**Finding the biaxial strain in the (010) plane that gives AlGaO3 (C2/m) a chosen minimum direct gap**

Which biaxial strain in the (010) plane gives AlGaO3 (C2/m) a minimum direct gap of 3.190 eV? A deviation of up to 0.020 eV is accepted. The minimum direct gap is calculated with PBE in the unnamed plane-wave code. Calculations can be done for 0, +1.2, +2.4 and +3.6 % and for no other setting.

Start at +2.4 %. This gives 3.054 eV.

The value is too low, and one point gives no direction. A second run at 0 % gives 3.320 eV.

By a linear estimate, the target lies at about +1.2 %. The closest available setting is +1.2 %, and it gives 3.192 eV.

Close enough to the target of 3.190 eV. The search ends after three runs.